Target: a mean nearest-neighbour distance of 2.0560 Å for ZrO2 (Pca2_1), within 0.0006 Å. Setting to vary: biaxial strain in the (001) plane. Each value is calculated with PBEsol in VASP 6.6.1. The available settings are -1.5, -1, -0.5 and 0 %. No other values can be run.

First run: 0 %. Result: 2.0680 Å. The value so far is too high. Since stretching a crystal usually moves its atoms apart, the next setting is -1 %. It gives 2.0600 Å.

The last two runs define a straight line. It meets the target at roughly -1.50 %. At -1.5 %, the nearest setting, we get 2.0558 Å. That is close enough to 2.0560 Å. We stop here.